Calculations with r2SCAN in GPAW are used to determine the share of Ti replaced by Hf at which the density of states near the Fermi level of TiS (WC type) comes to 0.10 states/eV per atom, within a tolerance of 0.01 states/eV per atom. For this question we are restricted to runs at 0, 12.5, 50, 75 and 100 %.

Starting at 12.5 %, we obtain 0.24 states/eV per atom. The result is too high, but a single run leaves the direction open. A second calculation at 75 % gives 0.15 states/eV per atom. The previous step moved toward the target without reaching it. We therefore continue to 100 %, where the result is 0.10 states/eV per atom. This meets the target of 0.10 states/eV per atom within the tolerance, and so the search is finished.

The runs described above are gathered in the table that follows, arranged in the order in which they were performed.

\begin{tabular}{lr}
\hline
share replaced (\%) & DOS within 0.4 eV of the Fermi level (states/eV per atom) \\
\hline
12.5 & 0.24 \\
75 & 0.15 \\
100 & 0.10 \\
\hline
\end{tabular}